For SiGe (Pm), which share of Ge replaced by C gives a lattice parameter a of 6.14 Å, within 0.06 Å? We answer this with calculations in GPAW, using PBE. Calculations can be run only at the following settings: 0, 12.5, 50, 87.5 and 100 %.

We begin at 12.5 %, which gives 6.69 Å. The value is too high. A single run cannot tell us in which direction to move, so we try 0 % next, which gives 6.86 Å.

The last two points, joined by a straight line, reach the target at about 53 %. The closest available setting, 50 %, gives 6.17 Å. Since this is close enough to 6.14 Å, the search ends at this point.